Choosing from films that contain magnesium by ionisation energy

Among 9 films that contain magnesium, the aim is one with an ionisation energy of 3.6 eV, within 0.1 eV. Candidates are calculated one after another with PBEsol in VASP 6.6.1. The band gap for each candidate, from earlier calculations:

\begin{tabular}{lrrr}
\hline
candidate & crystal structure & film & band gap (eV) \\
\hline
MgZnO2(110) & P4/mmm & 4.2 Å & 1.2 \\
MgZn2S3(11-20) & P3m1 & 7.7 Å & 2.7 \\
MgZn3HgS5(11-20) & R3m & 5.8 Å & 2.0 \\
MgZnHgTe3(11-20) & P3m1 & 4.5 Å & 2.0 \\
MgZn2CdO4(010) & Cm & 6.7 Å & 1.4 \\
Mg2Sn(111) & antifluorite & 7.8 Å & 0.4 \\
Mg3Zn2CdTe6(10-10) & P31m & 20.1 Å & 1.7 \\
KMgBi(100) & P4/nmm & 12.2 Å & 0.4 \\
LaMg2TaO6(11-20) & R-3 & 8.4 Å & 3.3 \\
\hline
\end{tabular}

Earlier results for films that contain magnesium show that those with a larger band gap mostly have a higher ionisation energy. I used this to choose the candidates.

I started with MgZnO2(110). Its ionisation energy comes out as 4.6 eV. Too high. I moved to a smaller band gap with Mg2Sn(111) (0.4 eV), which gives 3.6 eV. This is the crystal in question. The search is finished after two runs.